### The effective hole mass of crystals that contain indium and a search for a chosen value

My aim was to find a crystal among 11 crystals that contain indium with an effective hole mass of 0.30 mₑ, allowing a deviation of 0.02 mₑ. Each candidate was calculated separately with PBEsol in VASP 6.6.1.

I started from earlier calculations of the band gap, which I collected for all candidates in this table:

```
candidate           band gap (eV)
ScInN2 (Pmc2_1)             1.714
Lu2GaInO6 (P-3m1)           1.118
Zn2InAgSe4 (I-42m)          0.400
AlInCdTe2S2 (C2)            1.098
Al9GaIn2N12 (P31m)          2.030
YSc4AlInN7 (Cm)             0.593
AlGaInAs3 (Cc)              0.580
Al2InSb3 (Imm2)             0.799
GaInHgTe4 (I-4)             0.589
Al5In2Sb5P2 (Cm)            0.370
Al5In2Sb3AsP3 (Cm)          0.558
```

Since earlier results for crystals that contain indium show that a larger band gap mostly means a larger effective hole mass, I used the band gap to decide where to look next.

1. I started with Al5In2Sb5P2, which gave 0.26 mₑ.
2. This was too low, so I chose a crystal with a larger band gap next: Al5In2Sb3AsP3, whose band gap is 0.558 eV. It gave 0.30 mₑ.

That meets the target of 0.30 mₑ within the tolerance, so this is the crystal I wanted, found after two runs.